We calculate the band gap of 10 crystals of four elements one by one with PBEsol in GPAW 26.7.0 until one reaches 0.67 eV within 0.10 eV. A relaxation with r2SCAN provides the crystal structures used here.

The mean atomic mass of each candidate is already known and appears in the following table.

| candidate | mean atomic mass (u) |
|---|---|
| GaBSbAs (R3m) | 69.30 |
| AlGa2PN2 (P3m1) | 37.57 |
| SiGeSn2O8 (Immm) | 38.84 |
| ZnSnPbSe4 (I-4) | 101.02 |
| SiGeSn2O8 (Imm2) | 38.84 |
| KNaH2S2 (Pm) | 21.37 |
| Al2Ga4Sb3As3 (P3m1) | 76.91 |
| ZrHfNb2S8 (C2/m) | 59.33 |
| AlGa2Sb2As (P3m1) | 80.81 |
| Li2TaNbO6 (R3) | 38.37 |

Earlier results for crystals of four elements show that those with a higher mean atomic mass mostly have a smaller band gap. This guides the choice of candidates. The first candidate is AlGa2Sb2As, and its band gap comes out as 0.00 eV. The result is too low. A lower mean atomic mass points to GaBSbAs, with 69.30 u, and the calculation gives 0.69 eV. The value lies within the tolerance, so this is the crystal in question and no further candidates need checking.